Strain along [001] under uniaxial stress required for a given transverse strain of CaS (rock salt)

At which strain along [001] under uniaxial stress does CaS (rock salt) attain a transverse strain of 0.250 %, within 0.030 %? The question was addressed by a series of r2SCAN+rVV10 calculations in VASP. No settings other than -2, -1, +1 and +2 % are accessible in the calculations.

Starting at +1 % gave −0.127 %. As the result is too low and a crystal that is stretched in one direction usually shrinks across it, the search was moved accordingly. With −1 %, 0.129 % was obtained. A linear estimate from the last two results places the target near −1.9 %. The closest available setting is −2 %, which gave 0.265 %. With this result inside the tolerance, the search was concluded after three runs.